This search determined the biaxial strain in the (001) plane at which the band gap of Sr2TiSnO6 (Fm-3m) equalled 2.979 eV within 0.010 eV, using PBEsol in VASP 6.6.1. The available settings were limited to -2, -1, 0, +1 and +2 %, and no runs were made at other values.

A first calculation at -2 % yielded 3.212 eV. At the outermost setting, the first run had returned a value above the target. The search continued on the one remaining side with 0 %, which gave 3.159 eV. The last step had gone the right way but not far enough, so the next run was made further on, at +1 %. It gave 3.066 eV. The straight line through the two most recent results crossed the target near +1.9 %. At +2 %, the nearest available setting, the result was 2.978 eV. The target of 2.979 eV was thereby met within the tolerance, and the search ended after four runs.